# Locating a chosen ionisation energy among films with (100) faces

Among 9 films with (100) faces, we seek one with an ionisation energy of 4.92 eV within 0.08 eV. The calculations use PBE+D3(BJ) as implemented in CP2K, one candidate at a time. The crystal structures were relaxed beforehand with r2SCAN.

The following table lists the band gap of every candidate from earlier calculations.

| candidate | crystal structure | film | band gap (eV) |
|---|---|---|---|
| SrBiClO2(100) | Cmcm | 8.5 Å | 1.53 |
| Ca4P2O(100) | I4/mmm | 11.3 Å | 0.22 |
| AlGa2Sb2As(100) | Imm2 | 4.3 Å | 0.86 |
| Al4GaP5(100) | Imm2 | 7.8 Å | 1.48 |
| AlGa2N3(100) | Imm2 | 6.3 Å | 1.89 |
| Mg2Ge3O8(100) | C2/m | 4.9 Å | 3.09 |
| GaAlN2(100) | P-4m2 | 7.9 Å | 1.84 |
| BaCdPF(100) | P4/nmm | 6.6 Å | 0.89 |
| AlGa4As5(100) | Imm2 | 6.0 Å | 0.33 |

Among films with (100) faces, those with a larger band gap mostly have a higher ionisation energy, according to earlier results. The search uses this trend.

Our first candidate, Mg2Ge3O8(100), yields 5.20 eV. The value lies above the target, so we move to a smaller band gap. AlGa2N3(100) has 1.89 eV and gives 5.68 eV. The result for AlGa2N3(100) moved away from the target, against the rule of thumb. The band gap is therefore not the only factor. The search continues. Since the value is above the target, we try SrBiClO2(100), with a smaller band gap of 1.53 eV. This gives 5.68 eV. Since the value is above the target, we try AlGa2Sb2As(100), with a smaller band gap of 0.86 eV. This gives 4.95 eV. The search is complete after four runs, as this crystal meets the target within the tolerance.